### Among crystals of space group R3m, a crystal with a given band gap

To find which of 11 crystals of space group R3m reaches a band gap of 0.945 eV within 0.080 eV, calculations with PW91 in SIESTA are made candidate by candidate. Before these calculations, the structures were relaxed with another method, PBEsol.

Each candidate's mean atomic mass is known beforehand and appears in the table below.

| candidate | mean atomic mass (u) |
|---|---|
| Al8C4S3O | 24 |
| SiGe2Sn | 73 |
| CoPt2IrSi8 | 72 |
| ScZnInO4 | 41 |
| NaAg3Sb4Se7S | 89 |
| SiGe4SnN8 | 39 |
| ZrSi4C5 | 26 |
| Ga2O3 | 37 |
| Sn4SeS7 | 65 |
| TiNb2Co7Mo3 | 72 |
| B2PN | 17 |

Since earlier results for crystals of space group R3m show a higher mean atomic mass mostly going with a smaller band gap, the candidates are chosen accordingly. The search starts with CoPt2IrSi8, which gives 0.000 eV. Since the result is too low, the next candidate has a lower mean atomic mass. This is ScZnInO4, at 41 u, and it gives 2.001 eV. Linear estimation from the last two results suggests a mean atomic mass of about 57 u. Nearest among those left is Sn4SeS7, with 65 u, which gives 0.904 eV. The crystal thus meets the target within the tolerance, and the search ended.